At which share of Ba replaced by Pb does the lattice parameter a of BaTe (rock salt) come to 6.7281 Å, within 0.0300 Å? I settle this with PBEsol calculations in VASP. The protocol allows runs at 0, 25, 50, 75 and 100 % and at no other settings.

Run 1 is at 25 %. It gives 6.8381 Å.

The result exceeds the target. To see which way to move, I make a second run at 50 %, which gives 6.7188 Å.

The result lies within the tolerance. I end the search after two runs.